**Tuning of NiTe2 (CdI2 type) toward a target strain normal to the plane by means of the biaxial strain in the (10-10) plane**

The aim is to identify the biaxial strain in the (10-10) plane for which the strain normal to the plane of NiTe2 (CdI2 type) equals -0.5 % to within 0.1 %. This is addressed by calculations with VASP at the PBE+D3(BJ) level. The set of settings for which runs are possible is limited to -1.5, -0.75, +0.75 and +1.5 %.

The initial run is performed at -0.75 % and gives 0.6 %. It is known that a crystal that is stretched in a plane usually gets thinner across it. With the value so far too high, +0.75 % was therefore calculated next, giving -0.5 %. The target value, -0.5 %, is thus reached within the tolerance, and the search was stopped.